### Finding the biaxial strain in the (100) plane at which HfPtSe4 (P2/m) reaches a target in-plane stress

Target: an in-plane stress of -1.66 GPa for HfPtSe4 (P2/m), within 0.30 GPa. Setting to vary: biaxial strain in the (100) plane. Each value is calculated with rev-vdW-DF2 in CP2K 2026.2. The available settings are -3, -1.5, +1.5 and +3 %. No other values can be run.

The search begins at +1.5 %, where the value is 1.68 GPa. The value so far is too high. Since more stretching needs more tensile stress, the next setting is -3 %. It gives -3.57 GPa. A straight line through the last two runs reaches the target at about -1.4 %. The nearest available setting is -1.5 %. It gives -1.80 GPa. That is close enough to -1.66 GPa. We stop here.